Here I determine the share of Ge replaced by Sn at which SiGe3O8 (C2/m) reaches a lattice parameter a of 8.8390 Å, within 0.0200 Å, by calculation with PBEsol in VASP. Only the following settings can be computed: 0, 33.3, 66.7 and 100 %.

My first calculation is at 100 %, and the result is 9.1249 Å. Starting from the extreme setting gave a value that is too high, so I move inward to 33.3 %. The result is 8.8436 Å. With this I have met the target of 8.8390 Å after two runs.